## A worked example: strain along [100] under uniaxial stress and the minimum direct gap of Ge4PbO9 (C2)

Our question: at what strain along [100] under uniaxial stress does the minimum direct gap of Ge4PbO9 (C2) reach 5.270 eV, within 0.006 eV? We answer it with HSEsol calculations in VASP. The crystal structures were relaxed beforehand, with r2SCAN. Our choice is limited to 0, +1.2, +2.4 and +3.6 %. Any other setting is outside what we can compute.

We start at +2.4 %. The result is 5.286 eV. We are too high, and one point says nothing about the slope. Next we run at 0 %, and get 5.336 eV. From a straight line through the last two results, we expect the target near +3.2 %. The nearest setting on offer is +3.6 %. There we get 5.256 eV. Neither +2.4 % nor +3.6 % works. They are neighbouring settings, and the target of 5.270 eV lies between their results, but outside the tolerance of each. The best we can offer is +3.6 %, with 5.256 eV. A straight line between the two points crosses the target at about +3.0 %.

Below, each run appears once, in the order in which it was made.

| strain (%) | minimum direct gap (eV) |
|---|---|
| 2.4 | 5.286 |
| 0 | 5.336 |
| 3.6 | 5.256 |